# Target band gap among crystals that contain iodine

This search goes through 11 crystals that contain iodine to find a band gap of 3.8 eV within 0.2 eV. The calculations use PBEsol in the unnamed code, one candidate at a time.

We list the volume per atom of the candidates in the table below. The values are taken from earlier calculations.

| candidate | structure | volume per atom (Å³) |
|---|---|---|
| SbSI | Pnma | 28.99 |
| MgI | wurtzite | 33.88 |
| NaCdI3 | cubic perovskite | 39.78 |
| AgI | rock salt | 26.81 |
| CrI3 | BiI3 type | 29.77 |
| Cs2HfI6 | Fm-3m | 42.50 |
| Rb2NaScI6 | Fm-3m | 41.03 |
| CsI | Pm | 47.62 |
| NaHI | P4/nmm | 20.89 |
| CuI | zinc blende | 26.19 |
| NaI | zinc blende | 44.48 |

Earlier results for crystals that contain iodine show that those with a larger volume per atom mostly have a larger band gap. This guides the choice among the candidates. The search starts with CuI, which gives 1.2 eV. The value lies below the target. The next choice is Cs2HfI6, with a larger volume per atom of 42.50 Å³. It gives 2.0 eV. Too low a result calls for a larger volume per atom. The candidate CsI, at 47.62 Å³, gives 3.8 eV. The result agrees with the target of 3.8 eV within the tolerance. This crystal is the one looked for.